Looking through crystals of space group P2_1/c for a target value of effective hole mass

Using VASP 6.6.1 with PBEsol, candidates among 9 crystals of space group P2_1/c are calculated one by one until one has an effective hole mass of 0.5 mₑ, within 0.1 mₑ. Each candidate already has a calculated minimum direct gap. These are:

```
candidate  minimum direct gap (eV)
CaSc2ZrO6                    3.264
SrSc2ZrO6                    3.032
RbInBr4                      1.960
MgNb2O6                      3.284
MnHO2                        0.867
LaCuS2                       1.205
Au2BiS3                      0.733
Ca2ZrSnS6                    0.711
MgSc2ZrO6                    4.032
```

Guide for the choice: in earlier results for crystals of space group P2_1/c, minimum direct gap and effective hole mass mostly rise together. Run 1 is RbInBr4. Result: 2.5 mₑ. Since the value is too high, a crystal with a smaller minimum direct gap is chosen next. This is Ca2ZrSnS6, with 0.711 eV, and it gives 0.6 mₑ. Close enough to 0.5 mₑ, so this crystal is the answer. Stopped after two runs.